# Tuning the volume per atom of Na2HgO2 (I4/mmm) by biaxial strain in the (001) plane

We search for the biaxial strain in the (001) plane that brings the volume per atom of Na2HgO2 (I4/mmm) to 15.4 Å³ ± 0.1 Å³, using PBEsol in VASP 6.6.1. The accessible settings are limited to -4.5, -3, -1.5 and 0 %.

Starting from -3 % gives 14.6 Å³. The value so far is too low. Since stretching a crystal usually gives it more volume, the next run uses -1.5 %, which gives 15.0 Å³.

A straight line through the last two results puts the target near 0.0 %. We run the nearest available setting, 0 %, and get 15.4 Å³. This is within the tolerance, so the search ends after three runs.

All runs described above are listed below in the order they were made.

| strain (%) | volume per atom (Å³) |
|---|---|
| -3 | 14.6 |
| -1.5 | 15.0 |
| 0 | 15.4 |